At what biaxial strain in the (10-10) plane does the volume per atom of ScAlN2 (R-3m) come to 9.939 Å³, within 0.010 Å³? Calculations with rev-vdW-DF2 in CP2K 2026.2 answer this. The available settings are limited to -1, -0.5, 0, +0.5 and +1 %.

The first calculation is done at 0 %. It comes out at 9.896 Å³.
Our current value is too low, and stretching a crystal usually gives it more volume. The search therefore moves to +0.5 %, which gives 9.969 Å³.
Here the search finds no suitable setting. Neighbours 0 % and +0.5 % give results on either side of 9.939 Å³, and both are outside the tolerance. The best we can do is +0.5 %, at 9.969 Å³. Interpolating in a straight line between the two results, the target would be reached at about +0.29 %.